Problem: at which biaxial strain in the (010) plane does the mean nearest-neighbour distance of ScAlO3 (Pnma) reach 1.9479 Å, within 0.0006 Å? Calculations with rigid-ion Morse in LAMMPS 22 Jul 2025 answer this. The calculations are restricted to the settings -1.5, -0.75, 0, +0.75 and +1.5 %.

First run: 0 %, result 1.9412 Å.

The last result is too low, and stretching a crystal usually moves its atoms apart. Accordingly, +1.5 % is tried next. It yields 1.9478 Å. The deviation from the target 1.9479 Å is within the tolerance. The search ends here.